Among 9 crystals that contain nitrogen, one with a longitudinal speed of sound of 9.3 km/s, within 0.1 km/s, is sought. Calculations with PBE in Quantum ESPRESSO are run one candidate at a time.

All candidates have a known mean atomic mass. The table gives these values.

```
candidate	structure	mean atomic mass (u)
YSc2AlN4	Cmmm	32.7
Sc2AlN3	I4/mmm	26.5
YSc2AlN4	P2/m	32.7
Nb2MoCN2	P-6m2	53.6
Sc3ZrN4	Pm-3m	35.3
ZrN	rock salt	52.6
GaN	zinc blende	41.9
YSc2AlN4	P4/mmm	32.7
AlN	wurtzite	20.5
```

For crystals that contain nitrogen, earlier results link the mean atomic mass and the longitudinal speed of sound. A higher mean atomic mass mostly means a lower longitudinal speed of sound. The choice of candidates follows this rule. GaN is the first candidate. It gives 7.3 km/s. Since the value is too low, we move to a lower mean atomic mass. The candidate is Sc2AlN3 (26.5 u), which gives 10.0 km/s. Too high. A crystal with a higher mean atomic mass is next. Sc3ZrN4 has 35.3 u and gives 9.3 km/s. This crystal is the one we looked for. The search ends here.